For GeS (Pnma), the number of layers is sought at which the band gap amounts to 1.45 eV, with a tolerance of 0.01 eV. Calculations with optB86b-vdW in VASP serve to find it. All calculations were performed on structures that had been relaxed with rVV10 beforehand. The settings open to calculation are restricted to 1, 2, 3 and 4 layers.

A first calculation is made at 1 layer, giving 1.74 eV. A value that is too high was obtained in the first run, which used the end point of the range of settings. The remaining settings all lie on one side of it, and 3 layers is taken next. It gives 1.49 eV. Although the value moved towards the target, it did not reach it. The setting is therefore taken further, to 4 layers, which gives 1.46 eV. This value lies within the tolerance of the target, so the search is concluded after three runs.